SnPbO2 (single layer): minimum optical phonon frequency as controlled by biaxial strain in its plane

Using PBE in VASP 6.6.1, the biaxial strain in its plane was adjusted from run to run to bring the minimum optical phonon frequency of SnPbO2 (single layer) to 79.6 cm⁻¹, within 0.5 cm⁻¹. The available settings are limited to 0, +1, +2 and +4 %.

The search begins at 0 %, which yields 89.8 cm⁻¹. The first run used a setting at one end of the available range, and its value was too high. Only settings on one side therefore remain, and the next is +1 %, which gives 88.1 cm⁻¹. Still short of the target, though heading the right way. Continuing to +2 % gives 86.2 cm⁻¹. That moved towards the target without reaching it. Going further, to +4 %, yields 79.3 cm⁻¹. This meets the target within the tolerance, and the search finished after four runs.